## Tuning the volume per atom of In2S3 (R-3c) by strain along [11-20] under uniaxial stress

I searched for the strain along [11-20] under uniaxial stress that gave In2S3 (R-3c) a volume per atom of 22.033 Å³ within 0.007 Å³, calculating each setting with PET-OMAD-S in UPET. Only the settings -1, -0.5, 0, +0.5 and +1 % were available for runs, so I could not check anything in between.

Starting at −1 %, I got 21.925 Å³. The result so far was too low, and stretching a crystal usually gives it more volume. That pointed to 0 % as the next setting, which gave 21.984 Å³.

A straight line through the last two runs reached the target at about +0.83 %. The nearest available setting was +1 %, which gave 22.048 Å³. Since the target fell between the values at 0 % and +1 %, I tried +0.5 %, which lies in between. That gave 22.015 Å³. In the end there was no suitable setting. The target of 22.033 Å³ fell between the results of +0.5 % and +1 %, adjacent settings whose values both lay outside the tolerance. The nearer one was +1 %, with 22.048 Å³, and a linear estimate placed the target near +0.77 %.